Calculations with MACE-MPA-0, carried out in MACE 0.3.16, were used to determine the biaxial strain in the (110) plane at which the volume per atom of SrF2 (fluorite) equals 17.055 Å³ within 0.050 Å³. Calculations are available only at the following settings: -1.2, 0, +1.2 and +2.4 %.

A first calculation at 0 % gives 16.965 Å³. As stretching a crystal usually gives it more volume, and the value obtained so far was too low, the search continued with +1.2 %. The result was 17.215 Å³. No setting meets the tolerance. The target of 17.055 Å³ lies between the results for the neighbouring settings 0 % and +1.2 %, but neither is close enough. The closer of the two is 0 %, with 16.965 Å³. A straight line between the two results reaches the target at about +0.4 %.